Finding the biaxial strain in the (100) plane that gives SiO2 (rutile) a set minimum direct gap

Question: at which biaxial strain in the (100) plane does the minimum direct gap of SiO2 (rutile) reach 5.82 eV, within 0.05 eV? Answered with LDA calculations in FLEUR MaX-R8.1. All geometries come from a prior relaxation with PBEsol. Only the settings -2, -1, 0, +1 and +2 % are open for runs.

The first run, at 0 %, gives 5.35 eV. Below target. To find the direction, a second run at −2 %: 5.84 eV.

Within tolerance at −2 % (5.84 eV). Total: two runs. Between the runs, an interpolation puts exactly 5.82 eV at about −1.92 %.